**Screening crystals that contain molybdenum for a given elastic constant C13**

Using SevenNet 0.13.0 with SevenNet-0, we calculate the elastic constant C13 of 13 crystals that contain molybdenum one at a time, until one reaches 199 GPa within 6 GPa. Before starting, it helps to recall the volume per atom of the candidates, known from earlier calculations:

```
candidate    structure  volume per atom (Å³)
W3MoO12         P4/mmm                  14.4
Co3Ru3WMo        P-6m2                  13.2
VMoN2             R-3m                   9.5
Zr2HfMoO8        P-4m2                  11.2
Nb2Fe3Mo          R-3m                  14.2
Ti2Co5NiMo2     P4/mmm                  12.6
VAl2Mo5          P-4m2                  15.2
TiMoN              R3m                  11.7
MoB3              R-3m                   9.2
TiMoB2          I4_1md                  10.4
W3MoSi7Ge         I4mm                  13.9
La2FeMoSi2       P-4m2                  21.6
TiMoGe             R3m                  18.0
```

Earlier results for crystals that contain molybdenum show that those with a larger volume per atom mostly have a lower elastic constant C13. We use this to guide the choice of candidates.

The first candidate is VMoN2, and its elastic constant C13 comes out as 353 GPa. That lies above the target, so we look for a larger volume per atom. The choice is VAl2Mo5, whose volume per atom is 15.2 Å³, and the result is 159 GPa. A linear estimate gives a volume per atom of about 14.0 Å³. Among the remaining candidates, W3MoSi7Ge comes closest at 13.9 Å³. It gives 163 GPa. That lies below the target, so we look for a smaller volume per atom. The choice is Ti2Co5NiMo2, whose volume per atom is 12.6 Å³, and the result is 173 GPa. We are below the target, and a crystal with a smaller volume per atom comes next: TiMoN, at 11.7 Å³. Its result is 153 GPa. Against our rule of thumb, TiMoN takes us away from the target. Other factors besides the volume per atom must matter, and we proceed with the search. We are below the target, and a crystal with a smaller volume per atom comes next: TiMoB2, at 10.4 Å³. Its result is 194 GPa. This is close enough to the target, so we have found the crystal in question.